**Target ionisation energy of Na2S (Pnma) via control of thickness of a film with (001) faces**

The question is at which thickness of a film with (001) faces the ionisation energy of Na2S (Pnma) equals 4.66 eV, to within 0.01 eV. It is answered by HSE06@PBE calculations carried out in GPAW. Structural relaxation was performed separately, with PBEsol. Runs are available only at the following settings: 4.2, 8.3, 12.5 and 16.6 Å.

The initial calculation at 16.6 Å yields 4.69 eV. Run 1 was made at an extreme setting, and its result was too high. The search therefore continues on one side only, with 12.5 Å. Result: 4.66 eV. This value lies within the tolerance around the target of 4.66 eV, so the search stops here.